**Searching among crystals of space group Pmm2 for a chosen mean nearest-neighbour distance**

In this example we have 13 crystals of space group Pmm2 and want to find one whose mean nearest-neighbour distance is 2.081 Å, within 0.030 Å. The mean nearest-neighbour distance is calculated for one candidate at a time, using CHGNet 0.3.0 in the chgnet package.

The following table lists the candidates together with their mean atomic mass, which is already known.

```
candidate    mean atomic mass (u)
MnFe2Pd4Pt5                130.64
Al3InAs2P2                  50.94
MnCoB4                      26.19
ZrHfW2P4                    95.16
W3MoO12                     52.47
BaSrTi2O6                   41.67
BaHf2SnO6                   70.90
Ga4SbAs3                    78.18
Ba2ScNbO6                   50.85
HfV3O8                      38.28
TaNb7N8                     58.96
NiRu3                       90.48
HfSn3O8                     55.22
```

Earlier results for crystals of space group Pmm2 show that those with a higher mean atomic mass mostly have a larger mean nearest-neighbour distance as well, and we can use this to guide our choice. The first candidate is MnCoB4, and the calculation gives a mean nearest-neighbour distance of 1.856 Å. The result is too low. Following our rule, we turn to Ba2ScNbO6, which has a higher mean atomic mass of 50.85 u, and obtain 2.184 Å. Estimate by straight line: mean atomic mass ≈ 43.11 u. Next BaSrTi2O6 (41.67 u): 2.079 Å. That is close enough to 2.081 Å, which makes this crystal the one we wanted. We needed three runs to find it.